## Finding the biaxial strain in the (100) plane at which SnS (Pnma) reaches a given maximum zone-centre phonon frequency without LO shift

Problem: find the biaxial strain in the (100) plane for which the maximum zone-centre phonon frequency without LO shift of SnS (Pnma) equals 260 cm⁻¹ within a tolerance of 1 cm⁻¹. Calculations use rVV10 in the unnamed plane-wave code. Consider only -2.4, -1.2, 0, +1.2 and +2.4 %, since runs at any other setting are not possible here.

A first calculation at +1.2 % gives 270 cm⁻¹. The value is above the target, and a single point gives no direction. We therefore try +2.4 %, which gives 272 cm⁻¹. Since the step increased the distance to the target, the next setting is 0 %, on the opposite side. It yields 267 cm⁻¹. A straight line through the last two runs reaches the target at about -3.4 %. The nearest available setting is -2.4 %, which gives 260 cm⁻¹. This lies within the tolerance, and the search ends.